The goal is a strain normal to the plane of -1.35 % for Si2GeSn3N8 (Pm), give or take 0.20 %. The question is what biaxial strain in the (001) plane gets there. We use MACE-MPA-0 calculations in MACE to find out. Runs were possible at a fixed set of settings only. These were -2.4, -1.2, +1.2 and +2.4 %.

The search begins at +1.2 %, with a result of -0.94 %. The current value is too high. Here the physics helps, since a crystal that is stretched in a plane usually gets thinner across it. The next setting is therefore +2.4 %. It gives -1.93 %. The search ends without a match. The target of -1.35 % lies between the results for +1.2 % and +2.4 %, two neighbouring settings. Neither result is within the tolerance. The closest is +1.2 %, with -0.94 %. A straight line between the two results reaches the target at about +1.7 %.